We want the density of FeCoNi (P3m1) to be 8.964 g/cm³, within 0.010 g/cm³. The question is which strain along [0001] under uniaxial stress gives this. Calculations with PBEsol in VASP answer it. A calculation is possible at -3, -1.5, 0, +1.5 and +3 %, but at no other setting.

First, a run at +3 %. This gives 8.881 g/cm³.

The value so far is too low. We know that stretching a crystal usually lowers its density. So the next setting is 0 %, on the side this points to. It gives 9.036 g/cm³.

By a linear estimate, the target is reached at about +1.4 %. We take +1.5 %, the nearest setting. The run gives 8.960 g/cm³.

This is within the tolerance, so the search ends.

Here are the runs from this exercise, listed in the order they were made.

| strain (%) | density (g/cm³) |
|---|---|
| 3 | 8.881 |
| 0 | 9.036 |
| 1.5 | 8.960 |